In this example, the biaxial strain in the (001) plane is sought at which the volume per atom of ZrHfTiN3 (Imm2) reaches 11.01 Å³, within 0.02 Å³. The question is answered by calculations with PBE in VASP. The choice of settings is limited, since a run can be set up only at -1.6, -0.8, 0, +0.8 and +1.6 %.

A value of 11.23 Å³ is found in the first run, which is made at 0 %.

A value that is too high has been obtained. As stretching a crystal usually gives it more volume, the next run is made at -1.6 %. This run yields 11.00 Å³.

The difference from the target, 11.01 Å³, is now within the tolerance, so the search can be ended.

If the runs are interpolated, exactly 11.01 Å³ would be reached at about -1.530 %.